At which biaxial strain in the (0001) plane does the minimum direct gap of HfSiC2 (R3m) come to 1.115 eV, within 0.009 eV? We run PBEsol calculations in VASP to find out. At present the workflow accepts just the settings -2.4, -1.2, 0, +1.2 and +2.4 %.

At 0 %, the first calculation yields 1.204 eV. This is too high, and one run does not show which way to go, so we make a second run at +2.4 %. It gives 1.302 eV. A linear estimate from the last two runs puts the target near -2.2 %. We run the nearest available setting, -2.4 %, and get 1.121 eV. The result matches 1.115 eV within the tolerance, and the search stops after three runs.